We searched 15 single layers for an ionisation energy of 9.3 eV (within 0.1 eV). The ionisation energy of each candidate was computed in turn with r2SCAN+rVV10 in VASP. The geometries used throughout were relaxed beforehand with PBE+D3(BJ), a different method from the one used for the properties. We start from the band gap values of the candidates, which earlier calculations have already provided.

```json
[
  {"candidate": "As", "band gap (eV)": 1.83},
  {"candidate": "TiSeS", "band gap (eV)": 0.75},
  {"candidate": "Hf2TeSe3", "band gap (eV)": 0.24},
  {"candidate": "GeAsSe", "band gap (eV)": 2.21},
  {"candidate": "Ga2InSe2S", "band gap (eV)": 2.33},
  {"candidate": "HfS2", "band gap (eV)": 1.55},
  {"candidate": "CdF2", "band gap (eV)": 4.50},
  {"candidate": "AuI", "band gap (eV)": 1.94},
  {"candidate": "Sb2S2IBr", "band gap (eV)": 2.08},
  {"candidate": "WSe2", "band gap (eV)": 1.78},
  {"candidate": "LiBiCl4", "band gap (eV)": 3.30},
  {"candidate": "TaReS4", "band gap (eV)": 1.44},
  {"candidate": "Si2CO2", "band gap (eV)": 3.21},
  {"candidate": "BiI3", "band gap (eV)": 2.89},
  {"candidate": "GaInTe2", "band gap (eV)": 1.78}
]
```

Among single layers, a larger band gap has mostly gone together with a higher ionisation energy in earlier results. This trend guides which candidate we try next.

For GeAsSe, the first candidate, we obtain 5.9 eV. The value lies below the target, so we move to LiBiCl4, whose larger band gap of 3.30 eV should help. It gives 7.8 eV. Drawing a straight line through the last two points, we expect the target at a band gap of roughly 4.16 eV. CdF2, at 4.50 eV, is the nearest of those remaining and gives 9.3 eV. This is within the tolerance of the target value, so this crystal is the one we were looking for, found after three runs.